**Finding the pressure that gives LiW2O4 (spinel) a chosen volume per atom**

The volume per atom of LiW2O4 (spinel) is to reach 9.942 Å³ within 0.020 Å³. The pressure needed is found by calculations with PET-OMAD-S in UPET. Only the settings 0, 3, 6 and 9 GPa are available for runs.

First run at 0 GPa gives 10.102 Å³.

Current value: too high. Because pressure lowers the volume per atom, the search moves to 6 GPa and obtains 9.794 Å³.

By a straight line through the last two runs, the target lies at about 3.1 GPa. Run at 3 GPa, the nearest available: 9.940 Å³.

The search is complete after three runs, as this result lies within tolerance.

Below are all runs, in the order they were made.

| pressure (GPa) | volume per atom (Å³) |
|---|---|
| 0 | 10.102 |
| 6 | 9.794 |
| 3 | 9.940 |